This search looks for the biaxial strain in the (001) plane that brings the band gap of Ba2HfTiO6 (Fm-3m) to 4.33 eV (tolerance 0.01 eV). Calculations use B3LYP in the unnamed plane-wave code. The structures used here were relaxed with PBEsol first. The available settings are limited to 0, +0.8, +1.6 and +2.4 %, and the answer must be sought among these.

The first run, at +1.6 %, gives 4.19 eV. That is too low, and one run doesn't show which way to go, so we tried +0.8 % next. It gives 4.26 eV. A straight line through the last two runs hits the target at about 0.00 %. The nearest available setting is 0 %, which gives 4.33 eV. That matches 4.33 eV within the tolerance. Search finished.